Here we search for the biaxial strain in the (0001) plane that brings the minimum direct gap of W2Mo2Se5S3 (P3m1) to 1.31 eV within 0.02 eV, using PBEsol in VASP 6.6.1. Before these calculations, the structures had been relaxed with PBE+D3(BJ), which is not the method used for the values here. Keep in mind that runs are possible only at -1.5, -0.75, 0, +0.75 and +1.5 %.

We start at +1.5 % and obtain 0.95 eV. With the first run at one end of the range giving too low a value, the search can only continue toward the other end. The next step is +0.75 %, which yields 1.03 eV. A straight line through the last two runs reaches the target at about -1.87 %. The nearest setting available is -1.5 %, and it gives 1.31 eV. The target is met at -1.5 %, where the result is 1.31 eV. In all we needed three runs.

The table below lists every run described above, in the order in which it was made.

```
strain (%)  minimum direct gap (eV)
1.5                            0.95
0.75                           1.03
-1.5                           1.31
```